Here we're looking for the biaxial strain in the (0001) plane that gives MoS2 (R3m) a mean nearest-neighbour distance of 2.3997 Å, within 0.0010 Å. The calculations are done with LDA in SIESTA 5.4.2. The runs are limited to -1.5, -0.75, 0, +0.75 and +1.5 %, with nothing in between.

Starting at 0 %, we get 2.3893 Å. We know that stretching a crystal usually moves its atoms apart. With the current value too low, the sensible next step is +1.5 %, and that gives 2.3996 Å. This is close enough to 2.3997 Å, within the tolerance, so the search is done after two runs.